The task: find one of 13 crystals of space group P4/mmm that contain bromine whose density is 4.067 g/cm³, within 0.100 g/cm³. We calculate candidates one by one with PET-OMAD-S in UPET 0.3.1.

The mean atomic mass of every candidate is already known. The table lists it.

| candidate | mean atomic mass (u) |
|---|---|
| NaAgBr2 | 72.7 |
| Cs3I2Br | 122.1 |
| Li2PdBr4 | 62.8 |
| RbKBr2 | 71.1 |
| CsHgIBr2 | 124.0 |
| Mg2GePBr3 | 56.0 |
| CsKPb2Br6 | 106.6 |
| Rb3I2Br | 98.4 |
| K2BrF | 44.3 |
| Rb2AgBiBr6 | 96.7 |
| KNaBr2 | 55.5 |
| Ag2PdBr4 | 91.7 |
| Cs2CdPbBr6 | 106.5 |

Earlier data on crystals of space group P4/mmm that contain bromine show a trend. Those with a higher mean atomic mass mostly also have a higher density. We let this trend guide the search.

1. The search begins with CsKPb2Br6, at a density of 4.391 g/cm³.
2. We need a lower value, so we move to a lower mean atomic mass. Rb3I2Br has 98.4 u and gives 4.218 g/cm³.
3. We draw a straight line through the last two points. It predicts the target near a mean atomic mass of 91.2 u. The closest remaining candidate is Ag2PdBr4 (91.7 u). Its result is 6.166 g/cm³.
4. Here the guide does not hold. Ag2PdBr4 moves away from the target, so the mean atomic mass is not the whole story. We go on. We need a lower value, so we move to a lower mean atomic mass. K2BrF has 44.3 u and gives 2.555 g/cm³.
5. Fit a straight line to the last two results. The target sits at a mean atomic mass of about 64.1 u. Li2PdBr4, with 62.8 u, is the best match left and yields 4.206 g/cm³.
6. A straight line through the two latest results points to a mean atomic mass near 61.2 u. The remaining candidate closest to this is Mg2GePBr3 (56.0 u). The calculation yields 4.069 g/cm³.

This crystal fits the target of 4.067 g/cm³. We end the search here.